From a set of 13 crystals that contain chromium, a crystal with a density of 6.457 g/cm³, within 0.200 g/cm³, is to be found by successive rSCAN calculations with VASP 6.6.1.

The mean atomic mass of each candidate, known beforehand, is listed below.

| candidate | structure | mean atomic mass (u) |
|---|---|---|
| CrAgO2 | R-3m | 48 |
| CrFePdPt | Pmm2 | 102 |
| NbCrC2 | R-3m | 42 |
| NbCrCN | P3m1 | 43 |
| CrAuO2 | R-3m | 70 |
| Nb4Cr4CN3 | Amm2 | 53 |
| CrMoC2 | R-3m | 43 |
| NbCr2MoN4 | P3m1 | 44 |
| Cr2GeC | P6_3/mmc | 47 |
| Cr3Re | P4/mmm | 86 |
| CrB | Cmcm | 31 |
| CrN | NiAs type | 33 |
| CrSi2 | P6_222 | 36 |

In previous results for crystals that contain chromium, the mean atomic mass and the density tend to rise together, so a higher mean atomic mass is taken to indicate a higher density when candidates are selected.

The first candidate, CrSi2, yields a density of 5.154 g/cm³.

Since this result is too low, a crystal with a higher mean atomic mass is selected next: CrAgO2, with 48 u, which gives 6.656 g/cm³.

With this value, the target of 6.457 g/cm³ is reached, and this crystal was taken as the answer after two runs.